Goal: find among 10 films that contain nickel a crystal whose surface energy is 2.2 J/m², within 0.1 J/m². Each candidate was calculated separately with PW91 in SIESTA 5.4.2.

The table below lists the mean nearest-neighbour distance of each candidate, taken from earlier calculations.

```
candidate	crystal structure	film	mean nearest-neighbour distance (Å)
Co2NiIr(110)	Pmmm	4.2 Å	2.4581
Ni3Mo(100)	Pmmn	8.5 Å	2.4844
NiCu2(001)	I4/mmm	15.8 Å	2.5012
NiSi(001)	P2_13	8.9 Å	2.3394
Ni2CuIr(110)	Pmmm	6.3 Å	2.5218
NiIrGe2(010)	P2_1/m	5.4 Å	2.4177
NiW(110)	P4/mmm	11.3 Å	2.5798
ZrNi(001)	Cmcm	6.1 Å	2.5766
Li2NiAuO4(100)	I-4m2	8.6 Å	1.9892
Al3Ni2(0001)	P-3m1	14.7 Å	2.4469
```

Earlier results had shown that, for films that contain nickel, the mean nearest-neighbour distance and surface energy mostly rise together, a larger mean nearest-neighbour distance going with a higher surface energy. This informed the choice.

1. The search began with Al3Ni2(0001). Its surface energy was 1.8 J/m².
2. Since the result was too low, we chose Ni2CuIr(110), with a larger mean nearest-neighbour distance (2.5218 Å). Its result was 2.2 J/m².

So this was the crystal in question, found after two runs.